**Matching a chosen Young's modulus within a set of crystals with the half-Heusler structure that contain tin**

This search goes through 9 crystals with the half-Heusler structure that contain tin looking for a Young's modulus of 138 GPa within 4 GPa. The Young's modulus of each candidate comes from a separate PET-MAD-S 1.6 calculation in UPET. Earlier calculations give the mean nearest-neighbour distance of all candidates, collected in the following table.

| candidate | mean nearest-neighbour distance (Å) |
|---|---|
| ScCuSn | 2.6830 |
| KInSn | 3.1992 |
| LiAlSn | 2.7795 |
| HfPdSn | 2.7355 |
| ZrPdSn | 2.7511 |
| SnNF | 2.2553 |
| LiScSn | 2.7322 |
| InPtSn | 2.7804 |
| ScAuSn | 2.7982 |

Earlier results for crystals with the half-Heusler structure that contain tin show that those with a larger mean nearest-neighbour distance mostly have a lower Young's modulus. This guides which candidate to try next.

1. To begin, we calculate ScAuSn and obtain 114 GPa.
2. Since we fell short, the next choice is ScCuSn, with a smaller mean nearest-neighbour distance of 2.6830 Å. Its result is 131 GPa.
3. Below target. Going to a smaller mean nearest-neighbour distance, we calculate SnNF (2.2553 Å) and get 167 GPa.

This is where the search stops. Judging by the results and the guiding rule, a matching crystal would have a mean nearest-neighbour distance somewhere between 2.2553 Å and 2.6830 Å. Among the candidates not yet tried, none lies there. The closest result so far is 131 GPa, for ScCuSn.